Using PBE in GPAW, the band gap of 10 crystals of space group Pmm2 is calculated one candidate at a time until one lies within 0.05 eV of 0.79 eV. Earlier calculations give the formation energy for every candidate, as shown in the following table.

```
candidate	formation energy (eV/atom)
Ba2ScTaO6	-3.1117
Zr4Hf3Si	-0.0917
Ag5AuSn2	-0.0445
Zr2PdPtSiGe	-0.8971
ZrRuPBr	-0.6957
Al4As3P	-0.5175
Hf2PdPtSiGe	-0.8411
TaSn2BiO6	-1.6295
TaWSiGe	-0.0558
AlSb3P4	0.0070
```

Since earlier results for crystals of space group Pmm2 mostly pair a higher formation energy with a smaller band gap, the candidates are chosen accordingly.

For the first candidate, Ag5AuSn2, the band gap comes out as 0.00 eV. Being below the target, this calls for a lower formation energy. Zr2PdPtSiGe, at -0.8971 eV/atom, gives 0.77 eV. This result lies within the tolerance, so this crystal is the one looked for.